Calculations with BKS, performed in LAMMPS 22 Jul 2025, are used to determine the biaxial strain in the (001) plane at which the volume per atom of SiO2 (rutile) equals 7.623 Å³ to within 0.010 Å³. Within this study, a crystal can be evaluated at 0, +0.8, +1.6 and +2.4 % only.

The initial setting is +0.8 %. This gives 7.713 Å³. The result up to this point is too high. Given that stretching a crystal usually gives it more volume, the setting 0 % is examined next. It gives 7.624 Å³. This agrees with the target of 7.623 Å³ within the tolerance, and the search ends after two runs.